This search covers 11 crystals that contain niobium. The target is a density of 10.79 g/cm³, within 0.10 g/cm³, and each candidate gets its own PET-OMat-S run in UPET 0.3.1. Each candidate's mean atomic mass is given here:

| candidate | structure | mean atomic mass (u) |
|---|---|---|
| Nb2BP | P6_3/mmc | 56.9 |
| ZrNbH4 | R-3m | 31.4 |
| Zr2NbMo3N6 | P3m1 | 53.9 |
| TiTaNb2Ru4 | Amm2 | 102.4 |
| Nb2MoSi5Ge | Cm | 55.0 |
| NbCrMo | Imma | 80.3 |
| NbMoCN | P3m1 | 53.7 |
| TiNbCN | I4_1md | 41.7 |
| TiNbAlC | P-3m1 | 44.9 |
| NbVC | P2/m | 52.0 |
| Nb2W2As3P5 | Cm | 77.8 |

In crystals that contain niobium, a higher density mostly goes with a higher mean atomic mass, according to earlier results. This guides the search. The search begins with ZrNbH4. The result is 6.06 g/cm³. This is too low, so we pick a crystal with a higher mean atomic mass: NbCrMo, at 80.3 u. It gives 8.52 g/cm³. The value is below the target. We move to a higher mean atomic mass and try TiTaNb2Ru4 (102.4 u), which gives 10.81 g/cm³. That matches 10.79 g/cm³. The search ends after three runs.